Among 11 films that contain calcium, the workflow seeks one with an ionisation energy within 0.1 eV of 3.4 eV, calculating the ionisation energy with PBEsol in the unnamed plane-wave code for one candidate at a time.

From earlier calculations, the candidates have the following values of band gap:

```
candidate        crystal structure                     film  band gap (eV)
Ca2Ti2MnO8(110)               C2/m                   15.6 Å           1.75
Ca2PN3(001)                   Cmce                   11.2 Å           2.65
Ca2PtO4(100)                  Pbam                   14.3 Å           0.47
Ca3CdO4(110)                P4/mmm                    7.1 Å           1.91
BaCaCu2O3(100)                   –  13 Å, Ca at the surface           1.47
CaMoO4(101)                 I4_1/a                   14.2 Å           3.53
CaPbH4(100)                 Pmn2_1                    5.4 Å           0.88
SrCaTe2(110)                P4/mmm                   19.4 Å           1.57
CaZnBiF(100)                P4/nmm                    4.2 Å           0.16
CaWO4(101)                  I4_1/a                   14.2 Å           4.18
CaAgSb(010)                   Pnma                    9.1 Å           0.37
```

For films that contain calcium, the ionisation energy is mostly higher where the band gap is larger, according to earlier results. The next candidate is chosen on this basis. Starting with BaCaCu2O3(100), the result is 4.0 eV. To lower the result, CaPbH4(100) is tried, with a smaller band gap of 0.88 eV. It gives 3.4 eV. This is the crystal being looked for. The search ends after two runs.